At which biaxial strain in the (0001) plane does the minimum direct gap of Sr2BBrN2 (R-3m) hit 3.115 eV, within 0.010 eV? We find out by running PBEsol calculations in VASP. For this study, runs are limited to -3, -2, -1 and 0 %, with nothing in between.

At -2 %, the first result is 3.052 eV. Too low so far. One run is not enough to know which way to go, so a second one at 0 % follows, giving 2.902 eV. The straight line through the two most recent runs hits the target around -2.8 %. At -3 %, the nearest available setting, we get 3.122 eV. Close enough to the target of 3.115 eV, so we are done after three runs.

All of the runs mentioned so far are summarised below, in the sequence in which they were made.

```
strain (%)  minimum direct gap (eV)
-2                            3.052
0                             2.902
-3                            3.122
```